Using Quantum ESPRESSO with PBEsol, we searched for the biaxial strain in the (001) plane that brought the static permittivity of MgSe (rock salt) to 22.02, within a tolerance of 0.30. Only the settings -1.2, 0, +1.2 and +2.4 % were available for the calculations.

At 0 %, the initial run resulted in 17.47. The result fell short of the target. Since one run could not indicate the direction, a further run followed at -1.2 %, which gave 16.73. The previous step moved away from the target. A run on the opposite side, at +2.4 %, yielded 21.99. This met the target of 22.02 within the tolerance, completing the search after three runs.